Among 10 crystals of three elements, we look for one with a band gap within 0.10 eV of 3.85 eV. Calculations with evGW0@r2SCAN in VASP 6.6.1 are run for one candidate at a time. The geometry of each crystal was taken from a previous relaxation with r2SCAN. Below, each candidate is listed with its mean atomic mass, which is known beforehand.

```
candidate,structure,mean atomic mass (u)
Zn3HgS4,P3m1,66
AlGaO3,R3c,29
LiGaSe2,I-42d,59
InAgS2,R-3m,72
Ca2MgSe3,P-3m1,57
TiRuTe,half-Heusler,92
Ge2PN3,P2_1,36
CuInS2,I-42d,61
ZrRuTe,half-Heusler,107
LiInSe2,I-42d,70
```

For crystals of three elements, earlier results show that mean atomic mass and band gap mostly move in opposite directions: a higher mean atomic mass usually means a smaller band gap. The choice follows from this. The first candidate is InAgS2, with a band gap of 2.17 eV. To bring the value up, we pick a crystal whose mean atomic mass is lower: Ca2MgSe3, at 57 u. The result is 4.15 eV. A linear estimate based on the last two results points to a mean atomic mass of about 59 u. We take LiGaSe2, whose mean atomic mass of 59 u is closest among those left, and get 3.91 eV. This crystal meets the target of 3.85 eV within the tolerance, so it is the one we wanted.